Calculations with PBE0 in Quantum ESPRESSO are used to find the pressure at which Si2N2O (Cmc2_1) has a minimum direct gap of 7.51 eV. A deviation of up to 0.02 eV is accepted. The structures were relaxed with a different method, PBEsol, before these calculations. The search is limited to the settings 0, 1.5, 3 and 6 GPa, since runs are possible there and nowhere else.

The first run, at 0 GPa, gives 7.28 eV. The result of the first run, taken at an end of the available settings, is too low. This leaves the settings on one side only. With 3 GPa, the calculation gives 7.50 eV. This is within the tolerance, and the search ends after two runs.